Among 13 crystals that contain nitrogen, we search for one with a density of 9.3 g/cm³ within 0.4 g/cm³. Candidates are computed one by one using r2SCAN in VASP.

The table below lists the known mean atomic mass of every candidate.

```
candidate         mean atomic mass (u)
ZnWN2 (P6_3/mmc)                 69.31
Sc3GaN4 (Pm-3m)                  32.58
ScGa3N4 (P-43m)                  38.77
Sc4AlN5 (Immm)                   27.68
Ta3W2N5 (Amm2)                   98.06
Zr2TaNbN4 (Cm)                   64.04
CsYCdN2 (P-4m2)                  72.45
Ta3NbN4 (Imm2)                   86.47
Ca3MgC4N8 (R-3m)                 19.04
W3Mo5N8 (C2/m)                   71.46
Y2ScAlN4 (Cm)                    38.22
HfTaN2 (P-3m1)                   96.86
RuW3N4 (P3m1)                    88.58
```

For crystals that contain nitrogen, earlier results show that a higher mean atomic mass mostly goes with a higher density. This trend guides the choice of the next candidate. First in line is HfTaN2, with a density of 14.2 g/cm³. Since the value is too high, ZnWN2 is tried next, having a lower mean atomic mass of 69.31 u. It yields 11.6 g/cm³. Linear estimation from the latest pair suggests a mean atomic mass near 44.94 u, so ScGa3N4 (38.77 u) is next, yielding 5.3 g/cm³. A straight line through the last two results puts the target at a mean atomic mass of about 58.16 u. Closest among those left is Zr2TaNbN4 (64.04 u), which gives 9.4 g/cm³. This identifies the crystal sought, which concludes the search.